## The share of Al replaced by La required for a given volume per atom of AlCuO2 (R-3m)

The volume per atom of AlCuO2 (R-3m) depends on the share of Al replaced by La. The setting at which it reaches 15.1 Å³, within 0.4 Å³, is located here by calculations with r2SCAN in VASP. Calculations can be performed only at the following settings: 0, 33.3, 66.7 and 100 %.

A first calculation at 100 % yields 18.1 Å³. The search began at a setting at the edge of the range, where the value proved too high. This leaves settings on a single side, of which 33.3 % comes next. Its result is 12.1 Å³. A straight line through the last two runs reaches the target at about 67 %. The nearest available setting is 66.7 %, which gives 14.9 Å³. The deviation from the target is within the tolerance, and the search ends here.